At which thickness of a hydrogen-capped film with (001) faces does the ionisation energy of Si (diamond) reach 5.07 eV, within 0.02 eV? We answer this with vdW-DF-cx calculations in SIESTA. The crystal structures used here are relaxed beforehand with PBE. We pick the answer from 5.5, 8.2, 10.9 and 13.7 Å, because those are the only settings we can run.

Our first run uses 5.5 Å and returns 5.44 eV. Our first run sits at an extreme setting, and its value comes out too high. Only settings on one side remain, so we try 8.2 Å next, which gives 5.20 eV. The direction is right but the step falls short. A run at 10.9 Å gives 5.06 eV. This meets the target of 5.07 eV within the tolerance, which ends the search after three runs.